## Transverse strain of HfTiN2 (P3m1) as a function of strain along [1-100] under uniaxial stress

The task is to find the strain along [1-100] under uniaxial stress at which HfTiN2 (P3m1) has a transverse strain of -0.11 %, within 0.02 %. The runs use PBEsol in VASP. Runs can be made only at -1, -0.5, +0.5 and +1 %. Settings in between cannot be run.

A first calculation at +1 % yields -0.24 %. Because a crystal that is stretched in one direction usually shrinks across it and the current value is too low, the next setting to try is -0.5 %. This yields 0.13 %. From the last two runs, a straight line puts the target at about +0.47 %. At +0.5 % the value is -0.12 %. The tolerance is met. The search stops here.

All runs are collected below. They appear in the order in which they were made.

```
strain (%),transverse strain (%)
1,-0.24
-0.5,0.13
0.5,-0.12
```